For SiC (zinc blende), the question is at which biaxial strain in the (111) plane the maximum zone-centre phonon frequency without LO shift reaches 764.91 cm⁻¹, within 2.00 cm⁻¹. Calculations with PBE in VASP 6.6.1 answer it one run at a time. The calculations can only be carried out at a fixed set of settings, namely -2, -1, 0, +1 and +2 %.

We begin at 0 %, which gives 774.75 cm⁻¹.

The value is above the target, but from one run we cannot yet tell which way the setting should change. A second run at -1 % gives 795.42 cm⁻¹.

That step moved the result away from the target. Turning around, we try +1 % and get 769.66 cm⁻¹.

The last step went the right way but not far enough, so the next run is at +2 %, further on. It gives 765.29 cm⁻¹.

With this, the target of 764.91 cm⁻¹ is met within the tolerance, and no further runs are needed.